We go through 13 crystals that contain tungsten one at a time, computing the effective hole mass with PBE+D3(BJ) in VASP 6.6.1, until one lands within 0.010 mₑ of 0.896 mₑ. For each candidate, the minimum direct gap is already known from earlier calculations. The table collects these values.

```
candidate          minimum direct gap (eV)
W2Se3S (P2_1/m)                       1.14
WMoTe2S2 (P3m1)                       1.35
WMo3Se2S6 (Cm)                        1.36
W4SeS7 (Pm)                           1.36
WMo3Te2Se3S3 (Pm)                     0.79
WMo3Se8 (Pmm2)                        1.04
WMoS4 (R3m)                           1.56
WMo3Se4S4 (Cm)                        1.30
WMo3Se2S6 (Pm)                        1.31
W4Se5S3 (Pm)                          1.17
WMoSe4 (Pmmn)                         1.06
W2MoSe2S4 (P3m1)                      1.40
Cu2WS4 (I-42m)                        1.74
```

Among crystals that contain tungsten, a larger minimum direct gap mostly goes with a smaller effective hole mass, according to earlier results. The search uses this to pick candidates. We start with WMo3Se2S6 (Cm) and get 0.759 mₑ. Too low. We pick WMo3Se2S6 (Pm) with a smaller minimum direct gap of 1.31 eV and obtain 0.760 mₑ. That is too low, so we move to a crystal with a smaller minimum direct gap: WMo3Se4S4, at 1.30 eV. It gives 0.827 mₑ. Below target, so a smaller minimum direct gap is next: W4Se5S3 (1.17 eV) gives 0.753 mₑ. The result for W4Se5S3 moves away from the target, against the rule of thumb. So the minimum direct gap is not all that counts, and we continue. Since the value is too low, we try W2Se3S, which has a smaller minimum direct gap (1.14 eV). Result: 0.814 mₑ. We need a higher value and turn to WMoSe4, with a smaller minimum direct gap of 1.06 eV. It returns 0.894 mₑ. This crystal fits 0.896 mₑ, so the search closes after six runs.